Screening films that contain aluminium for a target ionisation energy

Among 8 films that contain aluminium, one with an ionisation energy of 4.968 eV, within 0.080 eV, was sought. Candidates were calculated one after another with PBEsol, using Quantum ESPRESSO 7.5. The crystal structures had been relaxed with PBE before these calculations. Earlier calculations had given the band gap for each candidate, listed in the table below.

| candidate | crystal structure | film | band gap (eV) |
|---|---|---|---|
| AlGaInP3(010) | Imm2 | 8.0 Å | 1.202 |
| AlAs(11-20) | wurtzite | 10.1 Å | 1.498 |
| YAlO3(11-20) | R-3c | 10.6 Å | 3.975 |
| Sc2AlN3(010) | Immm | 8.9 Å | 0.609 |
| Al3SbAsP(010) | Imm2 | 8.2 Å | 0.679 |
| AlN(11-20) | wurtzite | 11.0 Å | 2.918 |
| AlNO4(100) | I-4 | 9.2 Å | 2.747 |
| YAl3N4(11-20) | P3m1 | 8.2 Å | 2.125 |

Earlier results for films that contain aluminium showed that those with a larger band gap mostly had a higher ionisation energy, and this guided the choice of candidates.

1. The search began with AlGaInP3(010), which gave 5.385 eV.
2. The value lay above the target, so Al3SbAsP(010), with a smaller band gap (0.679 eV), followed. It gave 4.975 eV.

With this result the crystal sought was found, and no further candidates were calculated.